For MgZnO2 (P3m1), the aim is a transverse strain of 0.63 %, within 0.10 %. The question is what strain along [11-20] under uniaxial stress gets there, and rigid-ion Morse calculations in LAMMPS 22 Jul 2025 answer it. The calculations can only be run at a fixed set of settings: -3, -1.5, +1.5 and +3 %.

Starting at +3 %, the calculation gives -1.39 %.
It is well established that a crystal that is stretched in one direction usually shrinks across it. Given that the current value is too low, +1.5 % is the natural next choice, and it yields -0.67 %.
A linear estimate puts the target at about -1.2 %. With -1.5 % as the closest available setting, the calculation returns 0.61 %.
That is within the tolerance, so the search ends after three runs.

Laid out in order, the runs described above look like this.

| strain (%) | transverse strain (%) |
|---|---|
| 3 | -1.39 |
| 1.5 | -0.67 |
| -1.5 | 0.61 |